PBEsol calculations in GPAW are used to find the pressure at which the mean nearest-neighbour distance of FeCu6GeS8 (F-43m) equals 2.106 Å to within 0.006 Å. Runs are available at 0, 5, 10 and 20 GPa and at no other settings.

At 0 GPa, the starting point, the calculation yields 2.225 Å.

The value obtained so far is too high. Since pressure usually brings the atoms closer together, the next run uses 10 GPa, which gives 2.154 Å.

A straight line through the last two runs reaches the target at about 16.8 GPa. The nearest available setting is 20 GPa, which gives 2.108 Å.

With this result inside the tolerance, we stop after three runs.